This search looked for a Young's modulus of 51.3 GPa, within 6.0 GPa, among 11 crystals of space group R3m. The Young's modulus was computed candidate by candidate with MACE-MPA-0 in MACE.

The volume per atom of each candidate was known from earlier calculations and is listed below.

```
candidate     volume per atom (Å³)
Ti2Co7Mo4                     12.7
GaBP2                         15.8
HfTi2Nb2N5                    10.5
AlIn3Sb3As                    32.8
TiTaSiC                       13.5
CaZnPt3O8                     12.9
MgAlGa3CdSe8                  23.5
Mg2Pb3SeS4                    24.0
RbLiTaNbO6                    13.5
AlInBi2                       36.2
Si3GeC                        16.7
```

For crystals of space group R3m, earlier results indicated that the Young's modulus was mostly lower when the volume per atom was larger. Candidates were picked on that basis.

The first candidate was Si3GeC, with a calculated Young's modulus of 104.7 GPa.

Too high. A larger volume per atom was sought, and MgAlGa3CdSe8, at 23.5 Å³, gave 53.6 GPa.

With this result inside the tolerance, the crystal was identified and no further candidates were examined. The search used two runs.